Identification of a crystal with a prescribed shear modulus among crystals that contain molybdenum

Among 12 crystals that contain molybdenum, a crystal with a shear modulus of 43.39 GPa within 0.80 GPa is sought. The candidates are calculated one after another with MACE-MPA-0+D3(BJ) in MACE 0.3.16.

The following table lists the candidates together with their mean nearest-neighbour distance, taken from earlier calculations.

| candidate | structure | mean nearest-neighbour distance (Å) |
|---|---|---|
| MoSnS4 | P-6m2 | 2.5069 |
| WMoSe3S | P3m1 | 2.4943 |
| W2Mo2TeSe7 | Pm | 2.5444 |
| MoTeSe | R3m | 2.6052 |
| Mo4SeS7 | Cm | 2.4174 |
| WMo3S8 | Imm2 | 2.4063 |
| WMoS4 | P-6m2 | 2.4089 |
| W2Mo2SeS7 | P3m1 | 2.4191 |
| Mo4Te6SeS | Pm | 2.6223 |
| MoSeS | P-3m1 | 2.4508 |
| Mo3Te2Se3S | Cm | 2.5290 |
| W3MoTe2Se2S4 | Pm | 2.4828 |

In earlier results for crystals that contain molybdenum, crystals with a larger mean nearest-neighbour distance were mostly found to have a lower shear modulus, and this was taken into account in choosing the next candidate.

The first crystal examined is WMoSe3S, and its shear modulus is 35.47 GPa.

To raise the result, a crystal with a smaller mean nearest-neighbour distance is selected: Mo4SeS7 (2.4174 Å). Its calculation yields 43.75 GPa.

This crystal meets the target within the tolerance and is thus the one being looked for.